In this exercise, the biaxial strain in the (0001) plane is varied until the strain normal to the plane of GaInAs2 (R3m) equals −0.5 % within 0.1 %. The values are calculated with PBEsol using VASP. The search is restricted to the settings at which runs can be performed, namely -2, -1, +1 and +2 %.

We begin at +2 %, which yields −1.1 %. As the value found so far is too low and a crystal that is stretched in a plane usually gets thinner across it, the search continues with −1 %. The result at this setting is 0.6 %. From a linear estimate based on the last two runs, the target should be reached at about +0.9 %. The run at +1 %, the nearest possible setting, gives −0.5 %. This value is close enough to −0.5 %, and the search is complete after three runs.